Matching a set Fermi velocity within a group of crystals of four elements

Which of 11 crystals of four elements has a Fermi velocity of 7.7 ×10⁵ m/s, within 0.3 ×10⁵ m/s? The Fermi velocity is calculated for one candidate at a time, with PBE+D3(BJ) in CP2K 2026.2.

The mean nearest-neighbour distance of every candidate is known from earlier calculations. It is listed in the following table.

| candidate | mean nearest-neighbour distance (Å) |
|---|---|
| GeSnSeC (R3m) | 2.252 |
| GaInSbN (Pmm2) | 2.228 |
| CuGePF (P4/mmm) | 2.225 |
| GeSnPbC (R3m) | 2.366 |
| GeSnCS (R3m) | 2.225 |
| ZnPbAsI (Pmm2) | 2.604 |
| MgSiAsP (R3m) | 2.353 |
| CuPbPF (P4/mmm) | 2.293 |
| GaSbAsN (Pmm2) | 2.239 |
| GaInAsN (Pmm2) | 2.196 |
| AlGaSbN (Pmm2) | 2.136 |

Earlier results for crystals of four elements suggest a rule. A larger mean nearest-neighbour distance mostly comes with a lower Fermi velocity. Candidates were chosen with this in mind. First, GeSnSeC is tried. It gives a Fermi velocity of 6.8 ×10⁵ m/s. This falls short of the target. GaInAsN is chosen next, since its mean nearest-neighbour distance of 2.196 Å is smaller. The result is 5.1 ×10⁵ m/s. GaInAsN does not follow the rule of thumb. Its result lies further from the target. Other factors besides the mean nearest-neighbour distance play a part. The search continues. As the value is too low, the next candidate should have a smaller mean nearest-neighbour distance. For AlGaSbN, with 2.136 Å, the calculation gives 7.7 ×10⁵ m/s. The crystal meets the condition. The search took three runs.